Matching a required minimum direct gap within a set of crystals that contain bismuth

This search looked for a crystal among 13 crystals that contain bismuth whose minimum direct gap was 1.118 eV to within 0.080 eV. Each candidate was calculated separately with LDA in SIESTA. These calculations started from structures that had already been relaxed with r2SCAN. Values of mean atomic mass, available in advance for all candidates, are listed here.

| candidate | structure | mean atomic mass (u) |
|---|---|---|
| CaTa2Bi2O9 | I4/mmm | 69 |
| Ba2Bi2O5 | P2_1/c | 86 |
| RbBiO2 | R-3m | 82 |
| Sn2Bi2O7 | Fd-3m | 70 |
| GaBiTeS2 | Imm2 | 94 |
| BaTa2Bi2O9 | I4/mmm | 76 |
| Ti2Bi2O7 | Fd-3m | 57 |
| LiBiO2 | R-3m | 62 |
| BaSrBi2O6 | Cm | 74 |
| Sc2AlBiO6 | R3 | 42 |
| K3BiCl6 | Fm-3m | 54 |
| Ca4Bi2O | I4/mmm | 85 |
| Sr2Ca2BiSbO | I4mm | 86 |

The choice was guided by earlier results for crystals that contain bismuth: in most of them, a higher mean atomic mass came with a smaller minimum direct gap.

The search began with Sr2Ca2BiSbO, whose minimum direct gap came out as 0.963 eV.

The value was too low. The search moved to a lower mean atomic mass with RbBiO2 (82 u), which gave 1.554 eV.

A straight line through the last two results gave about 85 u for the mean atomic mass at the target. The candidate left closest to this was Ca4Bi2O, at 85 u, and it gave 1.137 eV.

Its result lay close enough to the target of 1.118 eV, so this was the crystal that was looked for.